We search 11 crystals that contain vanadium for one with a density of states near the Fermi level of 1.363 states/eV per atom. A deviation of up to 0.020 states/eV per atom is accepted. Each candidate is calculated in turn with r2SCAN in VASP.

We already have the mean nearest-neighbour distance of each candidate from earlier calculations. The values are as follows.

```
candidate,structure,mean nearest-neighbour distance (Å)
Ti5V,P-62m,2.8051
TaNb3VN5,R3m,2.1562
VW2N3,Amm2,2.1381
Ti2V2Si3Ge,Pm,2.4588
MgVO3,cubic perovskite,2.0182
HfTi2V2Si3,Pmmm,2.5847
Hf2NbVC4,Pmmm,2.2267
Ta4VN5,P-6m2,2.1901
TiTaV2Si4,Pmm2,2.5522
Nb2V2CN3,Imm2,2.1168
V4Ge5Sn,I-4,2.4285
```

Earlier results for crystals that contain vanadium show a pattern. Those with a larger mean nearest-neighbour distance mostly have a higher density of states near the Fermi level. This guides our choice among them.

We start with Hf2NbVC4. The calculation gives 0.374 states/eV per atom. The result is too low. The search moves to a larger mean nearest-neighbour distance. The next candidate is Ti5V, at 2.8051 Å. It yields 1.373 states/eV per atom. This is within the tolerance of the target. This crystal is the one we were looking for.